We search for the strain along [100] under uniaxial stress at which the transverse strain of MgAgN (Pnma) reaches 0.7 % within 0.1 %, using PBEsol calculations in VASP 6.6.1. The available settings are limited to -1.6, -0.8, +0.8 and +1.6 %.

Our starting point is +1.6 %, with a result of -0.6 %.

The current value is too low. Since a crystal that is stretched in one direction usually shrinks across it, the next run uses -0.8 % and gives 0.3 %.

From a straight line through the two most recent runs, the target lies at roughly -1.87 %. At -1.6 %, the closest available setting, we find 0.7 %.

This value is within the tolerance, which ends the search.

All runs from the procedure above appear in the following table in the order we carried them out.

| strain (%) | transverse strain (%) |
|---|---|
| 1.6 | -0.6 |
| -0.8 | 0.3 |
| -1.6 | 0.7 |